Mean nearest-neighbour distance of Si3GeSnC3 (Pm) as a function of biaxial strain in the (010) plane

This search determines the biaxial strain in the (010) plane that brings the mean nearest-neighbour distance of Si3GeSnC3 (Pm) to 1.980 Å (tolerance 0.001 Å). Each run is a PET-OMat-S calculation in UPET 0.3.1. Runs are available only at -2.4, -1.6, -0.8 and 0 %.

The search starts at 0 %, where the value is 1.984 Å. The last result is too high. Given that stretching a crystal usually moves its atoms apart, the search continues with −1.6 %. The result there is 1.970 Å. A straight line through the last two runs reaches the target at about −0.46 %. The nearest available setting, −0.8 %, gives 1.977 Å. No setting meets the target. The neighbours −0.8 % and 0 % bracket 1.980 Å without either falling within the tolerance. −0.8 % comes closest, at 1.977 Å, and linear interpolation places the target near −0.46 %.

The complete set of runs, in the order they were made, appears in the table below.

```
strain (%)  mean nearest-neighbour distance (Å)
0                                         1.984
−1.6                                      1.970
−0.8                                      1.977
```